# Finding a crystal with a target band gap among crystals that contain tellurium

The aim is to find, among 11 crystals that contain tellurium, one with a band gap of 0.86 eV to within 0.08 eV. I compute the band gap for one candidate at a time using revTPSS in VASP.

I start from the formation energy values of the candidates, known from earlier calculations and collected in the following table.

```
candidate     structure  formation energy (eV/atom)
BaSrZnTeO6        F-43m                     -2.0414
Li2SnTeO6            R3                     -1.6180
Mg2TeS               Cm                     -1.1496
Ba2ZnTeO6         Fm-3m                     -2.0373
ZrTe            WC type                     -1.0258
Pb6Te2Se3S           Cm                     -0.4508
ZrTe        zinc blende                     -0.0067
PtGeTeS             R3m                     -0.0316
PbTe          rock salt                     -0.3870
WTeO6              P4mm                     -1.3559
Cd4Te3Se          P-43m                     -0.3974
```

In earlier results for crystals that contain tellurium, candidates with a higher formation energy mostly showed a smaller band gap. I choose the next candidate accordingly.

I start with Cd4Te3Se, whose band gap comes out as 0.75 eV.

Since the value is too low, the next candidate should have a lower formation energy. I take Pb6Te2Se3S (-0.4508 eV/atom), which yields 0.23 eV.

With Pb6Te2Se3S, the value moved away from the target. Evidently the formation energy is not the only factor at play. With the result below the target, I move to ZrTe (WC type), whose formation energy of -1.0258 eV/atom is lower. The calculation gives 0.00 eV.

ZrTe (WC type) does not follow the rule of thumb, indicating that factors other than the formation energy also count. With the result below the target, I move to Ba2ZnTeO6, whose formation energy of -2.0373 eV/atom is lower. The calculation gives 0.85 eV.

The value agrees with 0.86 eV within the tolerance, so this crystal is the answer to the search.